Which of 11 crystals of space group P-4m2 that contain sulfur has a density of 3.67 g/cm³, within 0.10 g/cm³? The density is calculated for one candidate at a time with PBE in VASP. The candidates and their known mean atomic mass are as follows:

| candidate | mean atomic mass (u) |
|---|---|
| ZnBeS2 | 34.6 |
| Ti3SnS8 | 43.2 |
| Mg2SeS | 39.9 |
| ZrHf3S8 | 73.6 |
| CdHgTeS | 118.2 |
| Pb2TeS | 143.5 |
| ZnCuS2 | 48.3 |
| Zn2SO | 44.7 |
| Zn3CdTe2S2 | 78.5 |
| Nb3SnS8 | 54.5 |
| TiNbS4 | 44.8 |

Earlier results for crystals of space group P-4m2 that contain sulfur show that those with a higher mean atomic mass mostly have a higher density. This guides the choice of the next candidate.

The first candidate is Zn2SO, with a density of 4.66 g/cm³. To bring the value down, a crystal with a lower mean atomic mass is chosen: ZnBeS2, at 34.6 u. It gives 3.35 g/cm³. A straight line through the last two results puts the target at a mean atomic mass of about 37.1 u. Among the crystals left, Mg2SeS comes nearest, at 39.9 u, and gives 2.66 g/cm³. Contrary to the rule of thumb, Mg2SeS took the value further from the target. The mean atomic mass is evidently not the only factor, and the search goes on. Since the value is too low, the search turns to a higher mean atomic mass, choosing Ti3SnS8 (43.2 u). It gives 3.68 g/cm³. That matches the target of 3.67 g/cm³, and the search stops with this crystal.